**Crystals that contain indium: screening by c-axis lattice thermal conductivity at 300 K**

For 10 crystals that contain indium, the c-axis lattice thermal conductivity at 300 K is not yet known. The crystal that reaches 21.33 W/(m K), within 0.90 W/(m K), is located by calculating the candidates successively with PET-MAD-S 1.6 in UPET 0.3.1.

Listed below is the transverse speed of sound of each candidate, as found in earlier calculations.

```
candidate,structure,transverse speed of sound (km/s)
ScAl2InN4,I-4,4.2
GaIn6As7,R3m,2.2
AlInAs2,P-4m2,2.6
Ga2InP3,P3m1,3.1
In7Sb2As4P,R3m,2.1
GaInSbAs,P3m1,2.3
Al2GaInSb4,P3m1,2.3
AlIn2AsP2,P3m1,2.7
In5Sb3P2,R3m,2.0
Ga2InBi2As,I-4m2,1.9
```

Earlier results for crystals that contain indium show that those with a higher transverse speed of sound mostly have a higher c-axis lattice thermal conductivity at 300 K. This guides the choice of candidates.

1. The first candidate is In7Sb2As4P, for which the c-axis lattice thermal conductivity at 300 K comes out as 8.63 W/(m K).
2. This is too low, so a crystal with a higher transverse speed of sound is taken next: Ga2InP3, whose transverse speed of sound is 3.1 km/s. It gives 30.63 W/(m K).
3. A straight line through the last two results places the target at a transverse speed of sound of about 2.7 km/s. Of the remaining candidates, AlIn2AsP2 comes nearest (2.7 km/s), and it gives 25.99 W/(m K).
4. The value lies above the target. The search therefore turns to GaInSbAs, whose transverse speed of sound of 2.3 km/s is lower, and obtains 8.85 W/(m K).
5. A straight line through the preceding two results points to a transverse speed of sound of about 2.6 km/s. The candidate nearest this value is AlInAs2 (2.6 km/s), for which 21.10 W/(m K) is obtained.

This value agrees with the target of 21.33 W/(m K) within the tolerance, so this crystal is the one sought.